The question was what biaxial strain in the (001) plane brings the phonon-limited resistivity at 300 K of LuAu (CsCl type) to 20.57 μΩ cm, give or take 0.10 μΩ cm. I searched for the answer with r2SCAN in the unnamed plane-wave code. Of all the settings, only -1.5, 0, +1.5 and +3 % are open to me for runs.

My first run, at 0 %, gave 18.04 μΩ cm. This was too low. To see which way the value moves, I ran +3 % as well and got 20.52 μΩ cm. That falls within the tolerance, so I did not need further runs. It took two runs in all.